Target: a volume per atom of 11.858 Å³ for Sr2NbAlO6 (P4/mmm), tolerance 0.030 Å³. Variable: biaxial strain in the (100) plane. Calculations: r2SCAN in VASP. Calculations can be carried out for -3, -2, -1 and 0 % only, and at no other setting.

The first run, at 0 %, gives 12.046 Å³. The current value is too high. Since stretching a crystal usually gives it more volume, the next run uses -1 %. It gives 11.875 Å³. The target of 11.858 Å³ is met within tolerance, and the search stops here.